Among 15 crystals of space group Cmmm, one with a formation energy of -2.204 eV/atom, within 0.100 eV/atom, is sought. The formation energy is obtained with PBE in VASP, one candidate per run.

For each candidate, the mean atomic mass is available in advance:

```
candidate   mean atomic mass (u)
AlMo                       61.47
TaV3C4                     47.73
TaVSi2                     72.02
SrLiNb2O6                  37.64
CaZn3Pd2                   74.84
Lu5Cr2B2C5                 75.75
CaMg                       32.19
FeNi9Pt2                   81.19
Mn2Cd2N                    69.74
BaCaZr2O6                  45.59
MnFeF4                     31.13
SrEuAl8                    45.54
TiNiSi3                    38.16
Ag2PbPBr                  106.76
MnSnO4                     39.61
```

In earlier results for crystals of space group Cmmm, the mean atomic mass and the formation energy mostly rise together: a higher mean atomic mass comes with a higher formation energy. This is used to select candidates.

1. The first candidate is CaZn3Pd2, with a formation energy of -0.538 eV/atom.
2. Above target. Next is MnSnO4, chosen for its lower mean atomic mass (39.61 u), with the result -1.605 eV/atom.
3. To bring the value down, CaMg is calculated next, with a lower mean atomic mass of 32.19 u. It yields -0.055 eV/atom.
4. Contrary to the expected trend, CaMg moved the value away from the target. The mean atomic mass is therefore not the only factor, and the search goes on. Since the value is above the target, a crystal with a lower mean atomic mass is chosen next. This is MnFeF4 (31.13 u), which gives -2.151 eV/atom.

The result matches the target of -2.204 eV/atom within the tolerance, so this crystal is the one sought.